**Search over biaxial strain in its plane for a target band gap in Sb2Te2Se (single layer)**

Goal: find the biaxial strain in its plane at which Sb2Te2Se (single layer) has a band gap of 0.694 eV within 0.007 eV, using PBE calculations in VASP 6.6.1. At settings other than -1, -0.5, 0, +0.5 and +1 %, no runs can be done.

First run: -0.5 %, giving 0.816 eV. With the value above target and no direction yet known, a run at -1 % follows and yields 0.839 eV. Since the last step moved away from the target, the next run is at 0 % on the other side, giving 0.776 eV. Following a straight line through the last two runs leads to about +1.30 %. At +1 %, nearest to that, the result is 0.694 eV. The target of 0.694 eV is met within the tolerance, and the search is complete after four runs.

Below, the runs appear in the sequence in which they were carried out.

```
strain (%)	band gap (eV)
-0.5	0.816
-1	0.839
0	0.776
1	0.694
```